For Si (R-3), we want the strain along [0001] under uniaxial stress at which its uniaxial stress equals 1.281 GPa within 0.100 GPa. Runs with r2SCAN in GPAW settle this. The settings available for the runs were -1, -0.5, +0.5 and +1 %, and no others.

The search begins at -0.5 %, with a result of -0.710 GPa.

The value so far is too low. Since more stretching needs more tensile stress, the next setting should lie on the side that corrects this, so we try +1 %, which gives 1.343 GPa.

The result is within the tolerance, so the search is complete after two runs in total.